Using PET-OMat-S in UPET, I searched for the biaxial strain in the (0001) plane at which FeSe (NiAs type) has a density of 6.70 g/cm³, with a tolerance of 0.01 g/cm³. It should be said that runs could only be carried out at -1.5, -0.75, 0, +0.75 and +1.5 %, and no intermediate settings were considered.

The search began with a run at −0.75 %, giving 6.74 g/cm³.

It is known that stretching a crystal usually lowers its density. As the result up to this point was too high, this pointed towards 0 %, which gave 6.70 g/cm³. This lies close enough to the target of 6.70 g/cm³, and the search was therefore stopped after two runs.